### Data for CaHfO3 (cubic perovskite): minimum direct gap against pressure

The pressure at which the minimum direct gap of CaHfO3 (cubic perovskite) comes to 5.926 eV, within 0.010 eV, is sought. Calculations were performed with G0W0@LDA in ABINIT 10.8.3. The structures used here were obtained beforehand by relaxation with PBE. No settings other than 0, 2, 4, 6 and 8 GPa were considered in the calculations.

At 0 GPa, the first run yields 5.678 eV.
The extreme setting used first gave too low a value. Consequently, only the settings on one side were left to be tried, and the run with 4 GPa followed, yielding 5.811 eV.
The last two runs, joined by a straight line, place the target at about 7.5 GPa. At 8 GPa, the nearest setting available, 5.920 eV is obtained.
The target 5.926 eV is thereby reached within the tolerance, and no further runs were made.